One of 15 crystals of two elements is to be identified whose effective hole mass comes to 0.7 mₑ, within 0.1 mₑ. The candidates are calculated in turn with PBEsol in CP2K.

From earlier calculations, the band gap of the candidates is as follows.

```
candidate,structure,band gap (eV)
KSb,P2_1/c,0.61
HfC,R3m,0.53
BaO2,I4/mmm,2.06
KN3,R-3m,4.29
CsH,rock salt,2.16
Os2Si3,Pbcn,0.88
CdS,wurtzite,1.04
GeO2,P4_12_12,3.04
SiO2,Pnma,5.67
InP,zinc blende,0.48
RbI,rock salt,3.68
LiO,P6_3/mmc,1.97
BaSe2,I4/mmm,0.81
Si3Ge7,R3m,0.33
SiO2,Fddd,6.12
```

Among crystals of two elements, a larger band gap has mostly gone with a larger effective hole mass in earlier results, and the choice is made accordingly.

The search begins with GeO2. Its effective hole mass is 2.5 mₑ.

Too high a result calls for a smaller band gap. The candidate Si3Ge7, at 0.33 eV, gives 0.1 mₑ.

A straight line through the two latest results reaches the target at a band gap near 1.01 eV. With 1.04 eV, CdS is the nearest remaining candidate and gives 0.3 mₑ.

A straight line through the last two results places the target at a band gap of about 2.46 eV. Of the remaining candidates, CsH comes nearest (2.16 eV), and it gives 0.6 mₑ.

With this result the search among the crystals is complete, after four runs.